Which strain along [11-20] under uniaxial stress brings the minimum direct gap of ZnCd2Cl6 (P-3m1) to 4.322 eV? We accept anything within 0.007 eV. To find out, we run r2SCAN+D3(BJ) in VASP 6.6.1. Nothing between the listed points is computed. The available settings are 0, +1.5, +3 and +4.5 %.

Start with 0 %. The value comes out at 4.339 eV.

With the extreme setting yielding an excessive value in the first run, the remaining candidates all lie on a single side. The subsequent calculation at +1.5 % returns 4.303 eV. Look at 0 % and +1.5 %, which sit next to each other. The target 4.322 eV falls between their results. But neither one is close enough. Of the two, 0 % comes closest, at 4.339 eV. Drawing a line between them, we would hit the target near +0.7 %.